**A wanted change in volume per atom for TiVO4 (I-4m2): finding the right pressure**

For TiVO4 (I-4m2), a change in volume per atom of -4.7 % is wanted, with a tolerance of 0.4 %. The pressure is changed from run to run, and the change in volume per atom is calculated each time with PBE in CP2K. It should be kept in mind that runs are possible at 4, 8, 12 and 16 GPa and at no other settings.

The first run is made at 16 GPa, and a value of -9.4 % is obtained. The first run was made at an end of the range, and the value obtained was too low. Only the settings on one side therefore remain, so 12 GPa is tried next. It gives -7.1 %.

From the last two runs, a straight line gives about 7.8 GPa for the target. The closest available setting, 8 GPa, is chosen, and -4.7 % is found. This is within the tolerance, so the search is complete.